At what biaxial strain in the (0001) plane does MoS2 (P6_3/mmc) attain a band gap of 0.725 eV, to within 0.010 eV? Calculations with PBE+D3(BJ) in GPAW are used to answer this. Within this study, a crystal can be evaluated at 0, +1.2, +2.4 and +3.6 % only.

A first calculation is made at 0 % and returns 0.757 eV. The initial calculation was made at an extreme setting and produced a value above the target. This leaves only settings on one side, and the search proceeds to +1.2 %, for which the result is 0.730 eV. The result lies within the tolerance, so the search is concluded.